Which biaxial strain in the (001) plane gives NbSF2 (P4/mmm) a density of states near the Fermi level of 0.47 states/eV per atom, within 0.01 states/eV per atom? Runs with PBE in GPAW settle it. The calculations use structures relaxed previously with PBEsol. Only -4.5, -3, -1.5 and 0 % are available as settings for the runs.

A first calculation at -4.5 % yields 0.38 states/eV per atom.

Since the first run, at an extreme setting, came out too low, the search can only move in one direction. -3 % is next and yields 0.41 states/eV per atom.

The linear estimate from the last two runs is about 0.0 %, so the next run is at 0 %, the closest available setting: 0.47 states/eV per atom.

The result is close enough to 0.47 states/eV per atom, and the search ends here.